Our task concerns TiSiO4 (Cmmm). We look for the biaxial strain in the (001) plane at which its in-plane stress is 6.140 GPa, within 0.700 GPa. The calculations use rigid-ion Morse and run in LAMMPS 22 Jul 2025. Keep in mind that only a few settings are available. They are -1.5, -0.75, +0.75 and +1.5 %.

The first run is at -0.75 %. It gives -3.485 GPa. The current value is too low. Here the physics helps, since more stretching needs more tensile stress. The next setting is therefore +1.5 %. It gives 6.007 GPa. That is what we wanted. The target of 6.140 GPa is reached within the tolerance, and the search ends after two runs.